# Screening crystals that contain mercury for a target minimum direct gap

Here we search for a minimum direct gap of 0.60 eV, within 0.05 eV, among 10 crystals that contain mercury. Candidates are calculated one at a time with PBEsol in VASP. From earlier calculations we already know the formation energy of every candidate. Here they are:

| candidate | formation energy (eV/atom) |
|---|---|
| ZrHgS3 (R-3c) | -0.9025 |
| Li2HgGeO4 (C222_1) | -1.5945 |
| AlTlHgTe4 (I-4) | -0.2105 |
| Cs2HgBr4 (P2_1) | -1.3888 |
| Cd3HgTe4 (P3m1) | -0.3131 |
| Cd3HgS4 (Cm) | -0.5069 |
| Ba2Ga2HgO6 (R-3m) | -1.7744 |
| MgZnHgTe3 (Imm2) | -0.4364 |
| Cd4Hg2SeS5 (P3m1) | -0.4560 |
| Mg3Zn2HgO6 (Cm) | -1.8767 |

Earlier results for crystals that contain mercury show that those with a higher formation energy mostly have a smaller minimum direct gap. We use this to guide the choice.

Our first run is for Li2HgGeO4, which gives 1.54 eV. Too high. Next is Cd3HgS4, whose formation energy is higher, at -0.5069 eV/atom. Its result is 0.60 eV. That is close enough to the target of 0.60 eV, so the search ends with this crystal after two runs.